# How biaxial strain in the (111) plane controls the density of Ru (fcc)

The task: find the biaxial strain in the (111) plane at which the density of Ru (fcc) comes to 12.04 g/cm³, within 0.02 g/cm³. The runs use MACE-MPA-0 in MACE. Each run must use one of the listed settings. These are -1, -0.5, 0, +0.5 and +1 %.

Run one is at 0 %. It yields 11.96 g/cm³. Here the result is too low. It is known that stretching a crystal usually lowers its density. Following this, we try −1 %. It yields 12.15 g/cm³. A straight line through the last two runs reaches the target near −0.42 %. The closest available setting is −0.5 %. It gives 12.05 g/cm³. The result matches 12.04 g/cm³ within the tolerance. We stop here.